**Selecting from point defects in crystals that contain titanium on the basis of substitution energy**

Using GPAW at the PBEsol level, we calculate the substitution energy of 12 point defects in crystals that contain titanium one at a time until a value of 1.59 eV, within 0.10 eV, is found. The table below gives the distance to the site's neighbours of each candidate, taken from previous calculations.

```json
[
  {"candidate": "TiSiC2", "crystal structure": "P3m1", "defect": "B-doped, cell of 36 atoms", "mean distance to neighbours (Å)": 1.76},
  {"candidate": "TiNbAl6", "crystal structure": "P4/mmm", "defect": "Cd-doped, cell of 32 atoms", "mean distance to neighbours (Å)": 2.86},
  {"candidate": "Ti2AlC", "crystal structure": "P6_3/mmc", "defect": "B-doped, cell of 32 atoms", "mean distance to neighbours (Å)": 2.14},
  {"candidate": "TiTaC2", "crystal structure": "R-3m", "defect": "W-doped, cell of 28 atoms", "mean distance to neighbours (Å)": 2.17},
  {"candidate": "TiNbAl10", "crystal structure": "P312", "defect": "Zn-doped, cell of 36 atoms", "mean distance to neighbours (Å)": 2.83},
  {"candidate": "ZrTi3Si8", "crystal structure": "Cm", "defect": "Nb-doped, cell of 24 atoms", "mean distance to neighbours (Å)": 2.69},
  {"candidate": "Ti2NbAl12Mo", "crystal structure": "Pmmm", "defect": "Ga-doped, cell of 32 atoms", "mean distance to neighbours (Å)": 2.80},
  {"candidate": "HfTi3Si8", "crystal structure": "Amm2", "defect": "As-doped, cell of 36 atoms", "mean distance to neighbours (Å)": 2.54},
  {"candidate": "ZrTiC2", "crystal structure": "R-3m", "defect": "Hf-doped, cell of 28 atoms", "mean distance to neighbours (Å)": 2.26},
  {"candidate": "Ti2Al9W", "crystal structure": "P4/mmm", "defect": "Zr-doped, cell of 24 atoms", "mean distance to neighbours (Å)": 2.85},
  {"candidate": "Ti2Al2RhRu3", "crystal structure": "P4/mmm", "defect": "Au-doped, cell of 32 atoms", "mean distance to neighbours (Å)": 2.87},
  {"candidate": "TiSi4C5", "crystal structure": "Cm", "defect": "B-doped, cell of 30 atoms", "mean distance to neighbours (Å)": 1.73}
]
```

Earlier results for point defects in crystals that contain titanium indicate that those with a larger distance to the site's neighbours mostly have a lower substitution energy, and this trend guides the choice of candidates.

We begin with Nb-doped ZrTi3Si8, for which the substitution energy is 0.47 eV.

The result is below the target, so Hf-doped ZrTiC2, with a smaller distance to the site's neighbours of 2.26 Å, is calculated next and gives −0.18 eV.

For Hf-doped ZrTiC2, the value departed from the target rather than approaching it, which shows that the distance to the site's neighbours is not the sole factor. Further candidates are considered. Since the result lies below the target, the next candidate should have a smaller distance to the site's neighbours. The choice is B-doped TiSi4C5 (1.73 Å), giving 2.63 eV.

As this exceeds the target, a crystal with a larger distance to the site's neighbours is chosen next: B-doped Ti2AlC, with 2.14 Å, which gives 1.53 eV.

This crystal therefore meets the criterion of 1.59 eV, and the search concludes after four runs.